The question here is at which strain along [110] under uniaxial stress the density of Ba2ZrTiO6 (P4/mmm) reaches 6.330 g/cm³, within 0.006 g/cm³. We'll answer it with LDA calculations in VASP. The runs are limited to -2, -1, 0, +1 and +2 %, with nothing in between.

Our first run is at 0 %, and it comes out at 6.359 g/cm³. We know that stretching a crystal usually lowers its density. With the current value too high, the sensible next step is +1 %, and that gives 6.327 g/cm³. This result meets the target within the tolerance, and with two runs made, we're finished. Interpolated between the runs, the setting for exactly 6.330 g/cm³ would be around +0.91 %.